The share of W replaced by Mo at which NbW3Se8 (Pmm2) reaches a set formation energy

The formation energy of NbW3Se8 (Pmm2) depends on the share of W replaced by Mo. The aim is a value of −0.7363 eV/atom, within 0.0050 eV/atom. The runs use r2SCAN+D3(BJ) in the unnamed plane-wave code. Calculations are available only at 0, 33.3, 66.7 and 100 %.

Run 1 is at 66.7 % and gives −0.7681 eV/atom. The result is too low. A single run cannot show the direction. The next run is at 33.3 %, and it gives −0.7335 eV/atom. The result matches the target of −0.7363 eV/atom within the tolerance. No further run is needed.